## Crystals of space group R-3m that contain oxygen selected by density

Which of 9 crystals of space group R-3m that contain oxygen has a density of 7.19 g/cm³, to within 0.10 g/cm³? The density is obtained candidate by candidate from r2SCAN+rVV10 calculations in the unnamed plane-wave code. The mean atomic mass of each candidate is already known and is listed below.

```
candidate	mean atomic mass (u)
MgZnO2	30.4
MoGeO2	50.1
CoPtO2	71.5
Li2Pd3TeO8	42.1
Li2Pd3SO8	35.2
CoPdO2	49.3
Li2Pd3SeO8	38.6
InCuO2	52.6
Cs2Pb2O3	104.0
```

The choice of candidates rests on a trend seen in earlier results for crystals of space group R-3m that contain oxygen, where a higher mean atomic mass mostly comes with a higher density.

The first candidate is MgZnO2, with a density of 5.36 g/cm³. As the result falls short of the target, the next candidate has a higher mean atomic mass. This is MoGeO2, at 50.1 u, which gives 7.16 g/cm³. This crystal is therefore the one sought, and the search ends.